The question addressed is at which strain along [100] under uniaxial stress the volume per atom of Ta2O5 (C2/c) comes to 12.03 Å³, within 0.01 Å³. It is answered with r2SCAN calculations in VASP. Runs are restricted to 0, +0.75, +1.5 and +2.25 %.

A first run is made at +2.25 % and gives 12.14 Å³. Because stretching a crystal usually gives it more volume, and the value so far is too high, the search was moved to +1.5 %. A value of 12.11 Å³ was found. By linear estimate, the target should be reached at about -0.50 %. The next run is therefore made at 0 %, which gives 12.03 Å³. The result is close enough to 12.03 Å³, so the search is ended. In total, three runs were made.